### Finding the thickness of a hydrogen-capped film with (10-10) faces that gives SiC (wurtzite) a target band gap

For SiC (wurtzite), I need the thickness of a hydrogen-capped film with (10-10) faces that brings the band gap to 3.139 eV, within 0.020 eV. The runs use r2SCAN in GPAW. Runs are possible at 8, 10.7, 13.3 and 16 Å only.

At 8 Å the result is 3.395 eV.

Since the first run sat at an extreme setting and gave too high a value, only one direction is left to search. The next run used 10.7 Å. It gave 3.151 eV.

This result is within the tolerance, so no further runs are needed.